Finding the biaxial strain in the (001) plane that gives HfTiO4 (P-42_1m) a target effective hole mass

The target here is an effective hole mass of 2.34 mₑ for HfTiO4 (P-42_1m), accepted within 0.03 mₑ. Runs at different values of the biaxial strain in the (001) plane are calculated with PBEsol in VASP until one meets it. Only the settings -0.5, 0, +0.5 and +1 % can be computed.

The search starts at +0.5 %, where the result is 2.50 mₑ. This is above the target, and a single run does not show which way to move, so a second run is made at +1 %. It gives 2.72 mₑ.

From the last two runs, a linear estimate puts the target at about +0.14 %. The run is made at 0 %, the nearest available setting, and gives 2.33 mₑ. This value matches 2.34 mₑ within the tolerance, which ends the search.